## Target maximum zone-centre phonon frequency without LO shift in crystals of space group P3m1

Which of 16 crystals of space group P3m1 has a maximum zone-centre phonon frequency without LO shift within 10.0 cm⁻¹ of 295.3 cm⁻¹? Candidates are calculated one by one with rVV10 in the unnamed code. Earlier calculations provide the mean nearest-neighbour distance of all candidates. They are collected in the table below.

| candidate | mean nearest-neighbour distance (Å) |
|---|---|
| HfSnSe2S2 | 2.6485 |
| TiSnSe2S2 | 2.5868 |
| GeBi2Sb2Se7 | 2.8956 |
| ZrSnSe2S2 | 2.6586 |
| Pb3I5Br | 3.2359 |
| GeBi3SbSe7 | 2.9074 |
| Mo2Te3Se | 2.7045 |
| InGeSb3S7 | 2.7064 |
| HgPbSe2 | 2.7811 |
| W4TeS7 | 2.4713 |
| TaW3Se2S6 | 2.4776 |
| Sn2TeSeS2 | 2.7697 |
| InGe2BiS5 | 2.6505 |
| Sn3I5Br | 3.1905 |
| Mo4Te5S3 | 2.6118 |
| Ga3InS4 | 2.4243 |

The candidates are crystals of space group P3m1. For such crystals of space group P3m1, earlier results link a larger mean nearest-neighbour distance with a lower maximum zone-centre phonon frequency without LO shift in most cases. The choice relies on this link.

For the first candidate, TiSnSe2S2, the maximum zone-centre phonon frequency without LO shift comes out as 318.9 cm⁻¹. Above target. Next is HfSnSe2S2, chosen for its larger mean nearest-neighbour distance (2.6485 Å), with the result 306.2 cm⁻¹. On a linear estimate, the target corresponds to a mean nearest-neighbour distance of about 2.7015 Å. Among the candidates not yet tried, Mo2Te3Se is closest with 2.7045 Å. Its result is 295.5 cm⁻¹. Mo2Te3Se meets the target with 295.5 cm⁻¹, after three runs in total.